Calculations with revPBE in PySCF 2.15.1 are made for one candidate at a time, to find which of 9 crystals of space group P-4m2 has a band gap of 1.358 eV within 0.030 eV. The geometries were taken from an earlier relaxation with PBE.

The mean atomic mass of each candidate is already known and is listed below.

```
candidate  mean atomic mass (u)
LuNbO4                    55.31
Al2SbAs                   62.66
GaAlSb2                   85.06
GaAlP2                    39.66
Al2GaInP4                 45.30
SiSnC2                    42.70
LaNbO4                    49.30
GaAlAs2                   61.64
AlInP2                    50.94
```

It is known from earlier results for crystals of space group P-4m2 that the band gap is mostly smaller when the mean atomic mass is higher. The search is directed accordingly.

GaAlSb2 is calculated first and yields 0.437 eV. As the value is too low, LuNbO4 is calculated next, its mean atomic mass being lower at 55.31 u. The result is 1.376 eV. The crystal sought is thus found after two runs.